We search 8 crystals that contain gallium for one with a band gap of 0.4 eV within 0.1 eV, calculating the band gap with r2SCAN in VASP for one candidate at a time. A relaxation with PBE provides the crystal structures used here.

The table collects the mean atomic mass of the candidates, which we know before starting.

| candidate | mean atomic mass (u) |
|---|---|
| AlGa3Bi2As2 (Pm) | 100.5 |
| Ga2PN (R3m) | 46.1 |
| Ga7InAs7P (Cm) | 72.4 |
| Al2GaInO6 (R32) | 33.5 |
| ScAlGa2O6 (Cm) | 30.7 |
| Ga3InSb2P2 (R3m) | 78.7 |
| GaBi (CsCl type) | 139.4 |
| GaP (wurtzite) | 50.3 |

For crystals that contain gallium, earlier results link a higher mean atomic mass to a smaller band gap in most cases, which directs the search.

1. Starting with Al2GaInO6, we find a band gap of 3.4 eV.
2. Since the result is too high, the next candidate has a higher mean atomic mass. For Ga3InSb2P2 (78.7 u), we obtain 0.0 eV.
3. The last two results place the target at a mean atomic mass of about 73.4 u on a straight line. Nearest among the remaining crystals is Ga7InAs7P (72.4 u), which gave 0.5 eV.

This crystal therefore matches the target of 0.4 eV, and the search stops after three runs.